To locate the uniaxial strain along x giving a volume per atom of 9.8 Å³ (within 0.1 Å³) for SiC (zinc blende), a series of r2SCAN calculations was run in the unnamed plane-wave code. The grid of settings comprised -5.14, 0, +1.05 and +1.81 % only.

Starting at 0 %, we obtained 10.3 Å³.
Because stretching a crystal usually gives it more volume, and the result up to that point was too high, -5.14 % was chosen next. It gave 9.8 Å³.
The result met the target of 9.8 Å³ within the tolerance, so no further runs were made.